### Search for a target band gap among crystals of space group R3m that contain phosphorus

Using PBE+D3(BJ) in CP2K, the band gap is calculated for candidates from a set of 11 crystals of space group R3m that contain phosphorus, one after another, until one reaches 0.35 eV within 0.05 eV. The table below lists the mean nearest-neighbour distance of each candidate, taken from earlier calculations.

| candidate | mean nearest-neighbour distance (Å) |
|---|---|
| Al5Sb3AsP | 2.5124 |
| Al2Ga3As4P | 2.4293 |
| Ga2PN | 2.0785 |
| CdSnAsP | 2.5486 |
| AlGa2In2P5 | 2.3979 |
| AlInAsP | 2.4748 |
| In5SbAs2P2 | 2.6198 |
| Al5SbAs2P2 | 2.4244 |
| AlGa3P4 | 2.3603 |
| AlInP2 | 2.4046 |
| In5Sb2As2P | 2.6794 |

For crystals of space group R3m that contain phosphorus, earlier results show a general trend: where the mean nearest-neighbour distance is larger, the band gap is mostly smaller. This trend guides the choice. Starting with AlGa2In2P5, the search obtains a band gap of 0.85 eV. Since the result is above the target, a crystal with a larger mean nearest-neighbour distance is chosen next. This is CdSnAsP, whose mean nearest-neighbour distance is 2.5486 Å, and its result is 0.00 eV. A straight line fitted to the previous two results reaches the target at a mean nearest-neighbour distance of about 2.4865 Å. Of those not yet calculated, AlInAsP (2.4748 Å) comes nearest and yields 0.70 eV. Drawing a straight line through the two most recent results points to a mean nearest-neighbour distance near 2.5117 Å. Among the crystals left, Al5Sb3AsP, at 2.5124 Å, is nearest, and its result is 0.36 eV. Since this result is within the tolerance of the target value, the search among the candidates is complete.